Among 12 crystals with the Heusler structure that contain nickel, I looked for one with a shear modulus of 58.69 GPa, within 3.00 GPa, calculating the shear modulus with r2SCAN in the unnamed code for one candidate at a time. Earlier calculations provide the volume per atom for all of the candidates, which I list here.

```
candidate  volume per atom (Å³)
MnNi2Sn                  13.636
ZnNi2Si                  11.122
Ni2AgSn                  14.338
Al2NiRu                  12.486
TiZnNi2                  12.270
Al2CoNi                  11.698
AlGaNi2                  11.801
AlNi2Mo                  12.585
NbNiMo2                  14.959
MnNi2Sb                  13.697
MnNi2Ge                  11.989
Ni2AuSn                  14.420
```

For crystals with the Heusler structure that contain nickel, earlier results indicate that the shear modulus is mostly lower where the volume per atom is larger. The choice of candidates followed this.

I began with Al2CoNi, whose shear modulus came out as 113.45 GPa. As the value was too high, I moved to Ni2AgSn, whose volume per atom of 14.338 Å³ is larger. It gave 35.55 GPa. On a straight line through the two latest results, the target corresponds to a volume per atom of about 13.554 Å³. Among the remaining crystals, MnNi2Sn is closest at 13.636 Å³. It gave 46.85 GPa. A linear estimate from the last two results gives a volume per atom of about 12.900 Å³. The closest remaining candidate is AlNi2Mo, with 12.585 Å³, which gave 51.52 GPa. This value is too low. A smaller volume per atom was called for, so I chose TiZnNi2, at 12.270 Å³, which gave 57.22 GPa. This crystal is therefore the one sought, found after five runs.